Al2O3 (R-3c): reaching a target volume per atom by varying the biaxial strain in the (0001) plane

This search concerns Al2O3 (R-3c). We want its volume per atom to come to 8.475 Å³, within 0.020 Å³, by choosing the biaxial strain in the (0001) plane. Each setting is calculated with PBEsol in Quantum ESPRESSO. The calculations can be done only at -3, -2, -1 and 0 %.

At 0 %, the first run gives 8.593 Å³. The last result was too high. The next step follows from the fact that stretching a crystal usually gives it more volume. We therefore try -2 %. The run gives 8.339 Å³.

Draw a straight line through the last two results. It meets the target near -0.9 %. The closest setting we can use is -1 %, which gives 8.466 Å³. The result agrees with 8.475 Å³ within the tolerance. The search ends after three runs.